The band gap of GeSnSe2 (Pmn2_1) is to be brought to 0.41 eV, within 0.01 eV, by choice of the share of Se replaced by Te. Runs at several settings are calculated with rev-vdW-DF2 in VASP. The runs are restricted to 0, 25, 50 and 100 %.

The search is started at 0 %, where 0.44 eV results.
Too high a value was returned by the first run, made at an extreme setting. This left settings on a single side, of which 50 % was taken next. It gave 0.33 eV.
Linear estimation from the last two runs points to about 14 %, so 25 % is used as the nearest setting. This yields 0.41 eV.
Since the tolerance is satisfied, the search stops at this point, after three runs.

A complete list of the runs described above is given in the following table, in order of execution.

```json
[
  {"share replaced (%)": 0, "band gap (eV)": 0.44},
  {"share replaced (%)": 50, "band gap (eV)": 0.33},
  {"share replaced (%)": 25, "band gap (eV)": 0.41}
]
```